The goal is to find, among 13 crystals that contain tin, a crystal with a volume per atom of 21.469 Å³. A deviation of 0.700 Å³ is accepted. The volume per atom of each candidate is computed separately with PET-MAD-S 1.6 in UPET 0.3.1. The known mean atomic mass of each candidate is given in the following table.

| candidate | structure | mean atomic mass (u) |
|---|---|---|
| Ba2ZrSnO6 | Fm-3m | 58.06 |
| AuSn2Pb2 | Aea2 | 169.76 |
| Si2Ge3Sn2C | Cm | 65.44 |
| AgSnSe2 | R-3m | 96.13 |
| Cs2BaSnI6 | P4/m | 128.33 |
| In4Ag5Sn | Cm | 111.73 |
| Si7Sn5 | Cm | 65.85 |
| Ge3Sn5Pb2 | Cm | 122.58 |
| Ca2SnS4 | Ama2 | 46.73 |
| PdSn4 | Ccce | 116.25 |
| Si4GeSnPbC5 | Pm | 47.58 |
| BaSn2P2 | I4/mmm | 87.34 |
| Sn4Te2SeS | Pmm2 | 105.13 |

Within crystals that contain tin, the mean atomic masses and volumes per atom from earlier results mostly rise together. A higher mean atomic mass thus points to a larger volume per atom. This guides which candidate is tried next.

We start with Ba2ZrSnO6. The calculation gives 14.475 Å³.

The result falls short of the target. So we choose AgSnSe2, whose mean atomic mass is higher at 96.13 u. Its result is 23.157 Å³.

From a linear estimate through the last two points, the target lies at a mean atomic mass of about 88.73 u. BaSn2P2, at 87.34 u, comes closest and returns 28.984 Å³.

For BaSn2P2, the result went the wrong way. The mean atomic mass alone does not determine the outcome. Since the result exceeds the target, the next choice is Si2Ge3Sn2C, whose mean atomic mass of 65.44 u is lower. It yields 21.482 Å³.

This crystal meets the requirement. The search ends after four runs.